Which of the crystals that contain lead reaches the target formation energy

The study searches 8 crystals that contain lead for one with a formation energy of -2.25 eV/atom, within 0.09 eV/atom. We compute the formation energy for one candidate after another, using PBE+U in VASP. For every candidate, we know the mean atomic mass in advance, as the table shows.

| candidate | structure | mean atomic mass (u) |
|---|---|---|
| Rb3Mn2PbF9 | P4/mmm | 49.63 |
| ZrMnPb2O6 | P4mm | 65.66 |
| Eu2Zn5Pb | Cmcm | 104.75 |
| Mn2Sn2PbO8 | C2 | 52.50 |
| Gd3Cu8Pb4 | P6_3mc | 120.59 |
| Fe3Pb2O5 | P2/m | 66.19 |
| GdV6Sn4Pb2 | P6/mmm | 104.01 |
| V3PbO7 | P2_1/m | 42.91 |

The search draws on earlier results for crystals that contain lead, in which the formation energy is mostly higher where the mean atomic mass is higher.

1. The first candidate is Eu2Zn5Pb, and its formation energy comes out as -0.28 eV/atom.
2. Since the value lies above the target, we choose a lower mean atomic mass and calculate Rb3Mn2PbF9 (49.63 u), which gives -2.90 eV/atom.
3. A linear estimate from the last two results suggests a mean atomic mass of about 63.30 u. Among those left, ZrMnPb2O6 is nearest, at 65.66 u. Its result is -2.26 eV/atom.

It is the crystal the search is after, so no further candidate is checked.